A search among crystals that contain gallium for a prescribed effective electron mass

We search 10 crystals that contain gallium for one with an effective electron mass of 0.25 mₑ within 0.01 mₑ, calculating effective electron mass with PBE in the unnamed code for one candidate at a time.

Previously calculated band gaps for all candidates are as follows.

| candidate | structure | band gap (eV) |
|---|---|---|
| Sc2GaInO6 | Cm | 3.10 |
| Li3Al2GaO6 | C2/m | 4.96 |
| Ga4Te5S | P1 | 0.54 |
| Ga5InAs3P3 | P31m | 0.36 |
| ScGaO3 | Cm | 2.80 |
| MgGa2O4 | Imma | 2.46 |
| Al3Ga2BN6 | P3m1 | 2.82 |
| YGa9In2N12 | P1 | 1.19 |
| YAlGa4N6 | Cm | 2.00 |
| Ga3InP4 | R3m | 0.88 |

Candidates are ordered using a trend found earlier for crystals that contain gallium, in which a larger band gap mostly goes with a larger effective electron mass. Starting with Li3Al2GaO6, the effective electron mass is 0.50 mₑ. Since the result is too high, the next candidate has a smaller band gap. Al3Ga2BN6, with 2.82 eV, gives 0.32 mₑ. Assuming a straight line through the last two results, the target lies at a band gap of about 1.99 eV. YAlGa4N6 (2.00 eV) is closest and yields 0.22 mₑ. A linear estimate in band gap gives about 2.25 eV. The best match left is MgGa2O4 (2.46 eV), with 0.25 mₑ. This is the crystal that was sought, and the search ends.